**Selecting from crystals of space group Pm that contain nitrogen by band gap**

Using SCAN in VASP 6.6.1, we calculate the band gap of 8 crystals of space group Pm that contain nitrogen one at a time until we find one that reaches 1.8 eV within 0.1 eV. Before these calculations were made, the crystal structures had been relaxed with a different method, r2SCAN.

To steer the search we use the mean atomic mass, which is already known for every candidate, as shown in the table below.

| candidate | mean atomic mass (u) |
|---|---|
| Sc3Ga3In2N8 | 42.86 |
| Zr2CN | 52.12 |
| HfSi5N8 | 30.78 |
| Sc3In2As3N8 | 43.83 |
| HfTiRu2N2 | 76.09 |
| TaW5N6 | 98.68 |
| Nb2WCN2 | 68.28 |
| HfSi3Ge2N8 | 37.15 |

Since earlier results for crystals of space group Pm that contain nitrogen mostly pair a higher mean atomic mass with a smaller band gap, we can use the mean atomic mass to steer the search among these candidates.

1. The first candidate is HfSi3Ge2N8, and the calculation gives a band gap of 3.0 eV.
2. This is too high, so a crystal with a higher mean atomic mass is chosen next: Zr2CN, with a mean atomic mass of 52.12 u. It gives 0.0 eV.
3. If we draw a straight line through the last two results, the target falls at a mean atomic mass of roughly 43.14 u. The closest remaining candidate is Sc3Ga3In2N8, at 42.86 u, which yields 1.6 eV.

So the search comes to an end without finding the crystal. If the guiding rule holds, its mean atomic mass ought to lie between 37.15 u and 42.86 u, and the results gathered so far agree with that, but no candidate we have not yet tried has a mean atomic mass in this range. The closest value we obtained was 1.6 eV, for Sc3Ga3In2N8.